Which of 11 crystals that contain oxygen has a volume per atom of 13.93 Å³, within 0.40 Å³? I calculate the volume per atom candidate by candidate with r2SCAN in ABINIT.

For every candidate I already have the mean atomic mass:

```
candidate  structure  mean atomic mass (u)
Al2O3          P-3m1                    20
BiO              R3m                   112
CdO2       CdI2 type                    48
CaH2O2         P-3m1                    15
ZnCdO2          P3m1                    52
LiO           P4/mmm                    11
PbO           P4/nmm                   112
TiO2        P4_2/mnm                    27
Ti2O       CdI2 type                    37
SnO2            R-3m                    50
BaTiO3           R3m                    47
```

For crystals that contain oxygen, earlier results show the mean atomic mass and the volume per atom mostly rising together: a higher mean atomic mass, a larger volume per atom. I choose the candidates with this in mind.

Run 1: BiO, with a volume per atom of 21.24 Å³. The value is above the target. I move to ZnCdO2, whose mean atomic mass is lower (52 u), and obtain 13.95 Å³. This is the crystal sought. The search is complete.